# Which pressure gives Ba2NbInO6 (P4/mmm) the wanted mean nearest-neighbour distance

Question: which pressure brings the mean nearest-neighbour distance of Ba2NbInO6 (P4/mmm) to 2.1675 Å, within 0.0008 Å? Method: r2SCAN in VASP. No setting other than 0, 1.5, 3 and 4.5 GPa is open for a run.

The search starts at 0 GPa. The result there is 2.1843 Å. So far the result is too high. Since pressure usually brings the atoms closer together, the search moves to 1.5 GPa. The value there is 2.1785 Å. The last two points, joined by a straight line, meet the target at about 4.3 GPa. The closest setting on offer is 4.5 GPa. There the value is 2.1673 Å. This lies close enough to the target of 2.1675 Å. The search stops after three runs.